The question addressed here is which biaxial strain in the (100) plane gives Cu6SbAsS8 (Pm) a strain normal to the plane of 1.849 %, to within 0.200 %. Runs are carried out with PET-OMAD-S in UPET. The set of permitted settings is limited to -2.4, -1.2, +1.2 and +2.4 %, and any run must use one of these.

Starting at -1.2 % yields 0.915 %.

It is known that a crystal that is stretched in a plane usually gets thinner across it. With the present value too low, the search therefore moves to -2.4 %, which returns 1.858 %. This falls within tolerance, so the search is complete after two runs.